# Which of the crystals with the Heusler structure has the wanted bulk modulus

One at a time, 13 crystals with the Heusler structure are calculated with LDA in SIESTA 5.4.2 until one has a bulk modulus of 159 GPa, within 6 GPa. The table lists the mean nearest-neighbour distance for each candidate, taken from earlier calculations.

| candidate | mean nearest-neighbour distance (Å) |
|---|---|
| Li2CdSn | 2.8135 |
| LiIn2Rh | 2.7646 |
| Li2CdSi | 2.6731 |
| LiGa2Au | 2.7073 |
| Li2CdGe | 2.7025 |
| CsNa2As | 3.2641 |
| LiGa2Ir | 2.5932 |
| Li2CdPb | 2.8677 |
| MgGaNi2 | 2.5034 |
| HfAlCu2 | 2.6267 |
| Ga2CoRu | 2.5164 |
| Hf2CoPd | 2.7427 |
| LiGa2Rh | 2.5764 |

Among crystals with the Heusler structure, a larger mean nearest-neighbour distance has mostly gone with a lower bulk modulus in earlier results. The search uses this as a guide, within crystals with the Heusler structure.

The search starts with Li2CdGe, whose bulk modulus comes out at 56 GPa. Below the target, so the search moves to a smaller mean nearest-neighbour distance. MgGaNi2, with 2.5034 Å, gives 155 GPa. This is the crystal that was looked for, so the search ends here.